At which strain along [110] under uniaxial stress does the density of CaC2 (I4/mmm) reach 2.254 g/cm³, within 0.005 g/cm³? We answer this with PBEsol calculations in Quantum ESPRESSO. For this question, the workflow performs runs at -3, -1.5, 0, +1.5 and +3 % and at no intermediate setting.

At +1.5 %, the first calculation yields 2.279 g/cm³.

Because stretching a crystal usually lowers its density, a result that is too high points to +3 % as the next setting. That run gives 2.254 g/cm³. This value falls within the tolerance, and the search concludes.